Which strain along [0001] under uniaxial stress gives WSi2 (P6_222) a volume per atom of 13.30 Å³, within 0.01 Å³? Runs with PBEsol in GPAW 26.7.0 are carried out until this is settled. Runs are available at -1, 0, +1 and +2 % and at no other settings.

Starting at 0 %, the value comes out as 13.36 Å³. Because the current value is too high and stretching a crystal usually gives it more volume, the setting is moved accordingly. The run at -1 % gives 13.30 Å³. This result lies within the tolerance of the target, and the search ends here.